Calculations with rev-vdW-DF2 in VASP were used to find at which biaxial strain in the (0001) plane the density of WMoSe2S2 (P-6m2) came to 7.520 g/cm³, within 0.020 g/cm³. The available settings were limited to -3.6, -2.4, -1.2 and 0 %, and no runs were made at other values.

A first calculation at -3.6 % yielded 7.658 g/cm³. It was known that stretching a crystal usually lowers its density. As the value was too high, -2.4 % was chosen next, and it gave 7.513 g/cm³. The result at -2.4 %, 7.513 g/cm³, met the target of 7.520 g/cm³, which ended the search after two runs.